**Maximum gap near the Fermi level across point defects in crystals that contain bismuth: searching for a target value**

The question is which of 10 point defects in crystals that contain bismuth has a maximum gap near the Fermi level of 1.35 eV, within 0.07 eV. The maximum gap near the Fermi level is calculated with HSE06 in the unnamed plane-wave code, one candidate at a time. Earlier calculations give the following changes in volume per atom for the candidates:

| candidate | crystal structure | defect | change in volume (%) |
|---|---|---|---|
| Zn2BiSbO6 | R-3 | F-doped, cell of 30 atoms | 3.23 |
| Pt2Bi2O7 | Fd-3m | As-doped, cell of 44 atoms | 0.03 |
| Bi2S3O12 | C2/c | P-doped, cell of 34 atoms | 1.40 |
| BiSeO | I4/mmm | As-doped, cell of 30 atoms | 0.10 |
| AlCdBiTe | R3m | P-doped, cell of 28 atoms | -2.25 |
| LiRuBi2O6 | P2_1/c | Sn-doped, cell of 40 atoms | -0.02 |
| Sr2Ca2BiSbO | I4mm | As-doped, cell of 35 atoms | -1.54 |
| Bi2O3 | P31c | 12.5% Cd | 1.61 |
| SrBi2O6 | P-31m | S-doped, cell of 27 atoms | 3.41 |
| Sr2ZnBiP | P2_1/m | Sn-doped, cell of 30 atoms | -0.17 |

For point defects in crystals that contain bismuth, previous results suggest that the change in volume per atom and the maximum gap near the Fermi level tend to rise together. So a candidate with a larger change in volume per atom is likely to have a larger maximum gap near the Fermi level as well. The calculation for P-doped Bi2S3O12, the first candidate, gives 2.66 eV. The result is above the target, so I moved to a crystal with a smaller change in volume per atom, namely P-doped AlCdBiTe (-2.25 %). That gives 0.56 eV. Drawing a straight line through the last two points, the target sits near a change in volume per atom of -0.88 %. The closest remaining crystal is As-doped Sr2Ca2BiSbO, at -1.54 %, which gives 1.41 eV. So this crystal is the one, found after three runs.